### Dependence of the volume per atom of Ta4Fe2IrOs (R-3m) on strain along [0001] under uniaxial stress

This section determines the strain along [0001] under uniaxial stress at which the volume per atom of Ta4Fe2IrOs (R-3m) equals 14.99 Å³ to within 0.01 Å³, using PBEsol calculations in VASP. The available runs are restricted to -3.6, -2.4, -1.2 and 0 %, and no intermediate settings can be computed.

The first run, at 0 %, gives 15.09 Å³. The current value is too high. It is known that stretching a crystal usually gives it more volume. The search therefore moves to −1.2 %, which yields 15.04 Å³. Linear estimation from the last two results places the target near −2.4 %. The closest setting available is −2.4 %, where the value is 14.99 Å³. The result is within the tolerance, so the search is complete after three runs.